**Progress report: searching crystals of space group P6_3/mmc for a chosen maximum zone-centre phonon frequency without LO shift**

Using MACE-MPA-0 in MACE, we calculate the maximum zone-centre phonon frequency without LO shift of 8 crystals of space group P6_3/mmc one at a time until we find one at 381.52 cm⁻¹, within 10.00 cm⁻¹. We start from the volume per atom of each candidate, which earlier calculations provide:

```
candidate,volume per atom (Å³)
Na2MgSn,27.6
Li9Sn4,19.0
LiAuGe,17.0
La2MgPb,31.8
InAgO2,15.6
Li2SiPb,22.9
InAuO2,15.6
InCuO2,14.4
```

For crystals of space group P6_3/mmc, previous results suggest that the volume per atom and the maximum zone-centre phonon frequency without LO shift tend to move in opposite directions: a larger volume per atom mostly means a lower maximum zone-centre phonon frequency without LO shift. The search makes use of this. For the first candidate, La2MgPb, the result is 205.71 cm⁻¹. This falls short of the target. A candidate with a smaller volume per atom is needed, and Li2SiPb, with a volume per atom of 22.9 Å³, gives 331.09 cm⁻¹. Drawing a straight line through the last two results, we expect the target at a volume per atom of roughly 19.3 Å³. Li9Sn4, with 19.0 Å³, is the nearest remaining candidate and gives 380.49 cm⁻¹. This crystal meets the target within the tolerance, so no further candidates were needed after three runs.